At which biaxial strain in the (10-10) plane does the density of ZnHgSe2 (P3m1) come to 6.882 g/cm³, within 0.010 g/cm³? We answer this with r2SCAN calculations in GPAW. The workflow supports runs at -1.6, -0.8, 0, +0.8 and +1.6 % and at no other settings.

We start at 0 %, which gives 6.779 g/cm³. The value so far is too low. Since stretching a crystal usually lowers its density, the next setting to try is -1.6 %, which gave 6.882 g/cm³. That is inside the tolerance for a target of 6.882 g/cm³, so we stop after two runs.